Among 13 single layers, which reaches an electron affinity of 4.533 eV to within 0.090 eV? PySCF 2.15.1 calculations with LDA, one candidate at a time, will tell. The calculations use structures relaxed previously with PBE. For every candidate, the band gap is already available from previous calculations and is listed below.

```
candidate    band gap (eV)
Bi3SbTe3Se3            0.5
GeSnS4                 0.9
LiCuBr2                2.1
GaBi3Te3Se3            0.5
Sn4Te3Se               0.7
InS                    1.5
Ge4Te3Se               0.9
Pt2SnTe6               0.4
HfSe2                  0.8
Pt2SnSe6               1.1
InBi3Te3Se3            0.6
InTe                   1.3
GeSnSe4                0.2
```

The band gap serves as a guide here, since earlier results for single layers show that a larger band gap mostly comes with a smaller electron affinity.

First run: Ge4Te3Se, giving 3.773 eV.

Too low, so next comes a crystal with a smaller band gap: Pt2SnTe6, at 0.4 eV. It gives 4.573 eV.

This is the crystal that was looked for. Total: two runs.